Calculations with PBE0@PBE, carried out in GPAW, are used to find the share of In replaced by Ga at which AlIn3O6 (R3) has a band gap of 5.87 eV, to within 0.09 eV. All calculations use structures relaxed beforehand with PBEsol. At settings other than 0, 33.3, 66.7 and 100 %, no runs could be done.

A first run is made at 0 %. It gives 4.07 eV. The first run was made at one end of the available range of settings, and its value was too low. Only settings on one side therefore remain, and the next run, at 33.3 %, gives 4.53 eV. The change was in the right direction but insufficient, so the setting is moved further to 66.7 %. This gives 5.08 eV. The direction was correct, the step too small. Continuing to 100 % gives 5.86 eV. This lies within the tolerance, and the search ends after four runs.